This memo sets out a search for the biaxial strain in its plane giving Ge2BiSbS5 (single layer) a film height of 12.62 Å within 0.01 Å, using r2SCAN calculations in the unnamed code. For this study, calculations are possible at 0, +0.75, +1.5 and +2.25 % and at no other setting.

The first run, at 0 %, gives 12.80 Å. Because the first setting was at the edge of the range and its value was too high, the remaining settings all lie in one direction. +0.75 % follows and returns 12.71 Å.

A straight line through the last two runs reaches the target at about +1.50 %. The nearest available setting is +1.5 %, which gives 12.63 Å. This is within tolerance of the target, so the search ends after three runs.